Which biaxial strain in the (100) plane gives In2Ni3Bi2 (C2/m) a density of states near the Fermi level of 0.51 states/eV per atom, to within 0.01 states/eV per atom? Calculations with r2SCAN in VASP 6.6.1 are used to find out. Consider only 0, +1.5, +3 and +4.5 %, since runs at any other setting are not possible here.

A first calculation at 0 % gives 0.47 states/eV per atom. The first value is too low, and it was obtained at an end of the range. Only one direction is left. Setting +3 % gives 0.54 states/eV per atom. Drawing a straight line through the last two results puts the target near +1.7 %. The closest setting available is +1.5 %. It gives 0.51 states/eV per atom. The tolerance is satisfied, and the search is complete.